For Hf3Te2Se2S2 (single layer), the biaxial strain in its plane is to be found at which the mean nearest-neighbour distance comes to 2.6359 Å, with a tolerance of 0.0006 Å. The runs are done with MACE-MPA-0 in MACE. No settings other than -1, -0.5, 0, +0.5 and +1 % are accessible for the runs.

First, 0 % is tried. This gives 2.6327 Å. It is known that stretching a crystal usually moves its atoms apart. With the current value too low, the search was therefore moved to +0.5 %, which gave 2.6360 Å. This result is accepted, as it falls within the tolerance of the target. The search required two runs.